The question for BaNa4N2 (I4_1/amd) is at which pressure its density reaches 2.95 g/cm³, within 0.03 g/cm³. We are answering it with PBE calculations in VASP 6.6.1. Only 0, 2, 4 and 6 GPa are open to us as settings for the runs.

We started at 6 GPa and got 3.13 g/cm³. So far the result is too high. Since pressure raises the density, we moved to 4 GPa next, and that gave 3.01 g/cm³. The last step helped but did not reach the target, so we continued to 2 GPa. The result is 2.88 g/cm³. This search finds no suitable setting. The results for 2 GPa and 4 GPa, which are neighbours, enclose 2.95 g/cm³ without either falling inside the tolerance. 4 GPa gets closest, with 3.01 g/cm³, and a linear interpolation suggests about 3.1 GPa would be needed.